The target is an electron affinity of 2.45 eV for CaS (rock salt), within 0.01 eV. The setting to vary is the thickness of a film with (001) faces. Each run uses PBEsol in GPAW. The search is limited to the settings 5.6, 8.5, 11.3 and 14.1 Å.

At 14.1 Å, the first run yields 2.57 eV. An extreme setting was tried first. The value there is too high. Only one direction is left open. Setting 11.3 Å is run next. It yields 2.54 eV. Right direction, too small a step. The next run goes further, to 8.5 Å. It returns 2.45 eV. This matches the target of 2.45 eV within the tolerance. The search ends after three runs.